## Finding the share of Te replaced by S at which BaTe3 (P-42_1m) reaches a target mean nearest-neighbour distance

I looked for the share of Te replaced by S that brings the mean nearest-neighbour distance of BaTe3 (P-42_1m) to 2.514 Å, within 0.040 Å, using PBEsol in GPAW 26.7.0 and trying one setting after another. Runs are possible only at 0, 33.3, 66.7, 83.3 and 100 %, so that is the set of settings to choose from.

The first run, at 0 %, gave 3.119 Å. Since the starting run sat at the extreme end of the range and its result was already too high, the search could only move the other way. I tried 33.3 % next and got 2.725 Å. The last two runs, joined by a straight line, point to about 51 %. I ran the nearest setting available, 66.7 %, which came out at 2.673 Å. This was in the right direction but still short, so I continued to 83.3 % and got 2.510 Å. Since this lies within the tolerance, the search was complete after four runs. An interpolation between the runs puts exactly 2.514 Å at around 82.9 %.